The question addressed is at which strain along [001] under uniaxial stress the mean nearest-neighbour distance of Si (diamond) reaches 2.3815 Å, within 0.0006 Å. This is answered by PBE calculations in SIESTA. The runs are limited to -1.6, -0.8, 0, +0.8 and +1.6 %, and no other settings can be calculated.

A first run was made at 0 %, giving 2.3784 Å. With the value so far being too low, the search is moved towards +1.6 %, because stretching a crystal usually moves its atoms apart. This run gives 2.3843 Å. A linear estimate from the last two runs places the target near +0.84 %. The closest available setting is +0.8 %, where 2.3813 Å was obtained. As the target is reached within the tolerance, the search is stopped. Three runs were made in all.